Tuning the band gap of In2O3 (R-3c) through the biaxial strain in the (11-20) plane

In this exercise we ask at which biaxial strain in the (11-20) plane the band gap of In2O3 (R-3c) reaches 1.069 eV, within 0.009 eV. We answer the question with PBEsol calculations in FLEUR. All calculations start from structures that were relaxed with r2SCAN in a previous step. The calculations in this exercise can only be run at the following settings: -1.5, -0.75, 0, +0.75 and +1.5 %.

As a starting point we take 0 %, and the result is 1.121 eV.

Because the result is too high and a single run says nothing about the direction, we add a run at +0.75 %. The result is 1.073 eV.

This lies within the tolerance of the target, so the search ends here.